Which of 13 films with (11-20) faces has an ionisation energy of 4.76 eV, within 0.10 eV? We calculate the ionisation energy for one candidate at a time with LDA in SIESTA 5.4.2. All crystal structures had been relaxed with PBEsol before these calculations. Earlier calculations give the band gap of each candidate:

| candidate | crystal structure | film | band gap (eV) |
|---|---|---|---|
| TaNbAg2O6(11-20) | R-3 | 10.9 Å | 1.71 |
| ScGaN2(11-20) | R3m | 5.0 Å | 1.16 |
| Al2GaAs2P(11-20) | P3m1 | 5.9 Å | 0.31 |
| GeSnTeSe(11-20) | R3m | 6.3 Å | 0.44 |
| Si2GeSn(11-20) | P3m1 | 4.1 Å, H-capped | 2.78 |
| Pb5Te2S3(11-20) | R-3m | 4.3 Å | 1.38 |
| NaLi5P2(11-20) | P3m1 | 4.3 Å | 0.85 |
| Ga3In2P5(11-20) | R3m | 5.9 Å | 0.43 |
| Y2ScInN4(11-20) | R3m | 8.4 Å | 0.65 |
| NaAgBrCl(11-20) | R3m | 8.1 Å | 2.44 |
| ZnSiN2(11-20) | R3m | 4.6 Å | 1.07 |
| Zn4HgTe2Se3(11-20) | R3m | 8.3 Å | 1.55 |
| Al4GaSb5(11-20) | R3m | 4.4 Å | 1.36 |

Earlier results for films with (11-20) faces link the two properties: a larger band gap usually means a higher ionisation energy. We use this to choose. We start with NaAgBrCl(11-20), which gives 5.74 eV. The value is too high. Next comes TaNbAg2O6(11-20), whose band gap is smaller, at 1.71 eV. It gives 5.95 eV. With TaNbAg2O6(11-20), the value moved away from the target. So the band gap does not settle the result by itself. We keep searching. We need to come down, so we choose NaLi5P2(11-20), whose band gap is smaller, at 0.85 eV. This gives 2.73 eV. The last two results, joined by a straight line, point to a band gap of about 1.39 eV. Nearest among the remaining crystals is Pb5Te2S3(11-20), with 1.38 eV. Its result is 4.80 eV. So this crystal is the one. The search took four runs.